# Searching over the strain along [110] under uniaxial stress for a target volume per atom in Si2GeC (P-4m2)

Here the aim is to adjust the strain along [110] under uniaxial stress until the volume per atom of Si2GeC (P-4m2) comes within 0.010 Å³ of 15.352 Å³. Each run is a calculation with PBE in CP2K. It should be kept in mind that runs are possible at -1, 0, +1 and +2 % and at no other settings.

At 0 %, the calculated value is 15.428 Å³. The current value is too high. From physics we expect the following: stretching a crystal usually gives it more volume. Following this, we continue with -1 % and obtain 15.355 Å³. This is within the tolerance of the target, so the search ends here after two runs.